Which thickness of a film with (11-20) faces gives MgZnO2 (R3m) a mean nearest-neighbour distance of 1.925 Å, to a tolerance of 0.002 Å? Runs with PBEsol in VASP 6.6.1 settle the question. Calculations are available at the following settings only: 4.9, 6.5, 8.1 and 9.7 Å.

The initial run is made at 4.9 Å and gives 1.887 Å. The search began at the end of the range. That first value was too low. So the remaining settings all lie on one side. Next comes 6.5 Å, which gives 1.903 Å.

The change was in the right direction but too small, and 9.7 Å, further along, is tried next, giving 1.926 Å. This falls within the tolerance of the target, so the search ends.